Among 10 crystals of space group P-3m1, a crystal with a maximum zone-centre phonon frequency without LO shift of 676 cm⁻¹, within 20 cm⁻¹, is sought. Each candidate is calculated in turn with PET-MAD-S 1.6 using UPET 0.3.1. For each candidate, the bulk modulus from previous calculations is given in the table below.

| candidate | bulk modulus (GPa) |
|---|---|
| SrAl2GaSi | 54 |
| Ba3HfSn2O9 | 157 |
| LiIn2Cu3 | 64 |
| Zr6CN5 | 212 |
| LiCu3Sn2 | 71 |
| Si2Ge | 81 |
| Hf2TiC3 | 222 |
| Ba3ZrSn2O9 | 155 |
| Rb4TiPtF12 | 31 |
| Ba3TiSn2O9 | 160 |

The choice of candidates follows a trend seen in earlier results for crystals of space group P-3m1, where a higher bulk modulus mostly goes with a higher maximum zone-centre phonon frequency without LO shift. First, LiIn2Cu3 is calculated. Its maximum zone-centre phonon frequency without LO shift is 314 cm⁻¹. With the result too low, the search turns to a higher bulk modulus. Zr6CN5, with 212 GPa, gives 556 cm⁻¹. Too low. Moving to a higher bulk modulus, the next candidate is Hf2TiC3 (222 GPa), with a result of 680 cm⁻¹. The search ends here, since this crystal meets the target within the tolerance.